This section searches for the share of Si replaced by Ga at which Si6GeC5 (Cm) has a lattice parameter c of 9.5710 Å, within 0.0090 Å. The runs use r2SCAN in the unnamed code. At present, the runs are limited to 0, 5.56, 8.33 and 16.67 %.

The first run, at 0 %, gives 9.4843 Å. Starting from an end of the range produced a value that was too low, so all remaining candidates lie on one side. Next in line is 8.33 %, with a result of 9.5746 Å. That result is close enough to 9.5710 Å, and the search stops after two runs.